Question: which of the 11 crystals that contain phosphorus has a minimum direct gap of 1.297 eV, within 0.100 eV? The minimum direct gap is calculated with PBE in Quantum ESPRESSO 7.5, one candidate at a time.

For each candidate, the mean nearest-neighbour distance is already available from earlier calculations:

\begin{tabular}{lrr}
\hline
candidate & structure & mean nearest-neighbour distance (Å) \\
\hline
Si2P2O & Cmc2\_1 & 1.8961 \\
AlGa2In3P6 & P31m & 2.4320 \\
Sr2SbPO6 & Fm-3m & 2.0149 \\
Ga8AsP7 & F-43m & 2.3881 \\
MgP2O6 & C2/c & 1.5849 \\
Ga3In2P5 & Cm & 2.4215 \\
GaIn5P6 & Pm & 2.5110 \\
Al3AsP2 & I-4m2 & 2.4064 \\
Ga3Sb2P5 & R3m & 2.4547 \\
Al3SbP2 & Imm2 & 2.4311 \\
Al2Ga3As3P2 & R3m & 2.4295 \\
\hline
\end{tabular}

Earlier results for crystals that contain phosphorus show that those with a larger mean nearest-neighbour distance mostly have a smaller minimum direct gap. This guides the choice among the candidates.

For Sr2SbPO6, the first candidate, the minimum direct gap is 3.050 eV.

Too high. Next candidate, larger in mean nearest-neighbour distance: Ga8AsP7 (2.3881 Å), with 1.335 eV.

The result matches the target 1.297 eV, so this is the crystal looked for. The search stops after two runs.